The question is which of 11 crystals of space group R-3 has a band gap of 3.825 eV, within 0.200 eV. I calculated the band gap with LDA in Quantum ESPRESSO, one candidate at a time. Before these calculations, the structures had been relaxed with r2SCAN, which is another method. The mean atomic mass is already known for every candidate:

| candidate | mean atomic mass (u) |
|---|---|
| BaLa2FeO6 | 57 |
| Ge | 73 |
| KTaO3 | 54 |
| CdTiO3 | 42 |
| LiAsO3 | 26 |
| Ba2LaRuO6 | 61 |
| TiZnO3 | 32 |
| La2YAlO6 | 49 |
| In6WO12 | 56 |
| Zr3CN | 60 |
| VCrF6 | 27 |

Among crystals of space group R-3, the earlier data show mean atomic mass and band gap mostly moving in opposite directions: a higher mean atomic mass usually means a smaller band gap. The choice of candidates follows that.

The first candidate is VCrF6, and its band gap comes out at 0.000 eV. The value falls short, so the search moves to a lower mean atomic mass. LiAsO3, with 26 u, comes out at 3.818 eV. This one meets the target of 3.825 eV, so the search ends here after two runs.